**Biaxial strain in the (10-10) plane as a means of setting the in-plane stress of Nb2CN (R-3m)**

The aim is to determine the biaxial strain in the (10-10) plane for which Nb2CN (R-3m) attains an in-plane stress of -4.607 GPa, within a tolerance of 0.900 GPa. The calculations are carried out in VASP with PBEsol. Calculations are available only at the following settings: -1.5, -0.75, +0.75 and +1.5 %.

The first run, at +1.5 %, gives 8.552 GPa. So far the result is too high. It is known that more stretching needs more tensile stress. The search therefore moves to +0.75 %, which yields 4.386 GPa.

Linear estimation from the two latest results suggests a setting of about -0.87 %. The nearest one available, -0.75 %, returns -4.548 GPa. With this result inside the tolerance, the search is complete after three runs.